We seek the strain along [100] under uniaxial stress for which the calculated Fermi velocity of Hf2Au (I4/mmm) equals 5.083 ×10⁵ m/s within 0.010 ×10⁵ m/s. All runs use PBEsol in GPAW 26.7.0. The admissible settings are -2.25, -1.5, -0.75 and 0 %, and no values between them are computed.

A first calculation at 0 % gives 4.920 ×10⁵ m/s.

An extreme setting was used first, and the value it produced is below the target. Because no setting lies further out, the search proceeds inward to -0.75 %, which gives 5.007 ×10⁵ m/s.

From a linear estimate based on the last two runs, the target should be reached at roughly -1.41 %. The nearest available setting is -1.5 %, so the next run is made there. It gives 5.089 ×10⁵ m/s.

The target is reached within the tolerance after three runs, and the search ends here.

In order of execution, the runs described above are as follows.

| strain (%) | mean Fermi velocity (×10⁵ m/s) |
|---|---|
| 0 | 4.920 |
| -0.75 | 5.007 |
| -1.5 | 5.089 |